### Selecting from crystals of 5 elements by Debye temperature

Using MACE-MPA-0 in MACE, candidates from 10 crystals of 5 elements are calculated one after another until one has a Debye temperature of 329.32 K, within 10.00 K.

Candidates and their mean nearest-neighbour distance, known from earlier calculations:

| candidate | mean nearest-neighbour distance (Å) |
|---|---|
| HfTiSiSnO8 (Pmmm) | 1.95 |
| Mg3Zn3Al3GaO12 (Cm) | 1.94 |
| ZrHfSiGeS8 (I-4) | 2.29 |
| MgZnCd2TeSe3 (P1) | 2.59 |
| Ba3LaTaAl3O12 (Amm2) | 2.11 |
| BaSrCuTeO2 (P4mm) | 2.51 |
| Al12BiSb4AsP6 (Cm) | 2.45 |
| CdCu2SnSe2S2 (Fmm2) | 2.41 |
| HfTiNb4Mn2P4 (Pm) | 2.48 |
| Si4Ge3SnPb3C5 (Pm) | 2.10 |

The choice is guided by earlier results for crystals of 5 elements: where the mean nearest-neighbour distance is larger, the Debye temperature is mostly lower.

First: MgZnCd2TeSe3, with a Debye temperature of 198.88 K. That is too low, so a crystal with a smaller mean nearest-neighbour distance is next: CdCu2SnSe2S2, at 2.41 Å. It gives 224.20 K. The result falls short, so the search moves to a smaller mean nearest-neighbour distance: Ba3LaTaAl3O12 (2.11 Å) yields 500.37 K. A straight line through the last two results puts the target at a mean nearest-neighbour distance of about 2.30 Å. Of those left, ZrHfSiGeS8 comes nearest (2.29 Å) and gives 334.12 K. This crystal is the one looked for, found after four runs.